**SiGeO4 (I4_1md): strain along [001] under uniaxial stress required for a given transverse strain**

Calculations with PBEsol in the unnamed code were used to find at which strain along [001] under uniaxial stress the transverse strain of SiGeO4 (I4_1md) came to 0.72 %, within 0.07 %. Only the settings -2, -1, +1 and +2 % were open to calculation.

The search began at +2 %, where the calculation gave −0.66 %. −1 % was tried next and gave 0.34 %. It had been chosen because the value was too low and because a crystal that is stretched in one direction usually shrinks across it. A straight line through the last two runs reached the target at about −2.1 %. The nearest available setting, −2 %, gave 0.69 %. This was within the tolerance, and the search ended.